### A search among crystals of space group Cm for a prescribed minimum optical phonon frequency

For 9 crystals of space group Cm, the minimum optical phonon frequency is computed candidate by candidate with PBEsol in Quantum ESPRESSO 7.5 until one reaches 212.1 cm⁻¹ within 6.0 cm⁻¹. Previously calculated mean nearest-neighbour distances for all candidates are as follows.

```
candidate  mean nearest-neighbour distance (Å)
SiGeN2O                                   1.71
Al2Se2S                                   2.33
Ga2Se2S                                   2.35
In2Se2S                                   2.53
YAl3N4                                    1.93
Zn3CdSe4                                  2.46
Li4VInO6                                  1.81
B4SbAs3                                   2.08
YSc2AlN4                                  2.16
```

Previous results for crystals of space group Cm establish a tendency for the minimum optical phonon frequency to be lower where the mean nearest-neighbour distance is larger. The search makes use of this.

1. The search starts with Al2Se2S: 51.0 cm⁻¹.
2. The value falls short of the target. Li4VInO6, whose mean nearest-neighbour distance is smaller at 1.81 Å, is calculated next. It gives 123.1 cm⁻¹.
3. The last value lies below the target. Moving to a smaller mean nearest-neighbour distance, SiGeN2O (1.71 Å) is calculated, and 209.5 cm⁻¹ is obtained.

This crystal meets the criterion. The search ends after three runs.